Question: for which biaxial strain in the (0001) plane is the mean nearest-neighbour distance of MgMn6Sn6 (P6/mmm) equal to 2.708 Å, within 0.001 Å? I settle it with calculations at the PBEsol level in VASP. Runs are only possible at -1.5, -1, -0.5 and 0 %.

The first run, at -1 %, gives 2.692 Å. So far the value is too low. From physics, stretching a crystal usually moves its atoms apart. I therefore continue with 0 %, and the result is 2.708 Å. That is close enough to the target of 2.708 Å, and I stop.